At which share of Sb replaced by As does the mean nearest-neighbour distance of InSb (zinc blende) come to 2.6782 Å, within 0.0090 Å? I tried to answer this with MACE-MPA-0 calculations in MACE 0.3.16. The settings available to me were limited to 0, 25, 50, 75 and 100 %.

My first run, at 0 %, gives 2.8629 Å. At the edge of the available range, the first setting gives a value above the target. The search is thus restricted to one side. Setting 50 % is tried next and yields 2.7472 Å.

The linear estimate from the last two runs is about 80 %. The nearest setting I can use is 75 %, which gives 2.7172 Å. The last step helped but was not enough. Going on to 100 %, I obtained 2.6827 Å. This is within the tolerance, so the search is over.

Laid out in one place, and in the order in which they were made, the runs look like this.

```
share replaced (%)  mean nearest-neighbour distance (Å)
0                                                2.8629
50                                               2.7472
75                                               2.7172
100                                              2.6827
```